We look for the biaxial strain in the (001) plane at which BiSCl (Pnma) has a volume per atom of 24.41 Å³, within 0.01 Å³. All runs use LDA in CP2K 2026.2. At present, runs can be done only at -1, -0.5, 0, +0.5 and +1 %.

The first result, at 0 %, is 24.34 Å³. It is known that stretching a crystal usually gives it more volume. With the value too low, the next setting is +1 %, and it gives 24.48 Å³. The last two runs, joined by a straight line, point to about +0.50 %. The nearest setting available is +0.5 %, which gives 24.41 Å³. This is within tolerance of the target, so the search ends.

Runs to date, in order of execution:

<table>
<tr><th>strain (%)</th><th>volume per atom (Å³)</th></tr>
<tr><td>0</td><td>24.34</td></tr>
<tr><td>1</td><td>24.48</td></tr>
<tr><td>0.5</td><td>24.41</td></tr>
</table>